# Crystals of space group I-42d screened for band gap

Goal: find, among 11 crystals of space group I-42d, a crystal whose band gap is within 0.10 eV of 1.98 eV. The band gap of each candidate is calculated separately with r2SCAN in the unnamed code. The candidates and their volumes per atom, as obtained in earlier calculations, are as follows.

| candidate | volume per atom (Å³) |
|---|---|
| TlCuTe2 | 31.460 |
| LiInTe2 | 33.389 |
| AlInAs2 | 25.441 |
| AlAuTe2 | 30.015 |
| GaAuTe2 | 30.070 |
| MgCdO2 | 13.838 |
| Mg2SeS | 24.420 |
| ZnCN2 | 13.054 |
| GaAlAs2 | 22.827 |
| CdZnS2 | 22.263 |
| MgSiP2 | 20.858 |

Among crystals of space group I-42d, a larger volume per atom has mostly gone with a smaller band gap in earlier results, and the search uses this as a guide. First, AlInAs2 is calculated. Its band gap is 1.30 eV. That is too low, so a crystal with a smaller volume per atom comes next: CdZnS2, with a volume per atom of 22.263 Å³. It gives 1.98 eV. The search therefore ends: this is the crystal sought.